Problem: at which strain along [100] under uniaxial stress does the volume per atom of AgGaS2 (I-42d) reach 21.404 Å³, to within 0.005 Å³? This is answered by calculations with WC in SIESTA 5.4.2. The available settings are 0, +1, +2 and +3 %. Runs cannot be performed anywhere else.

We start at 0 % and obtain 21.336 Å³. So far the result is too low, and stretching a crystal usually gives it more volume. This points to +1 %, where we obtain 21.372 Å³. Linearly, the target would lie at about +1.9 %. The closest setting available is +2 %. It gives 21.406 Å³. The target of 21.404 Å³ is met at +2 % (21.406 Å³), after three runs.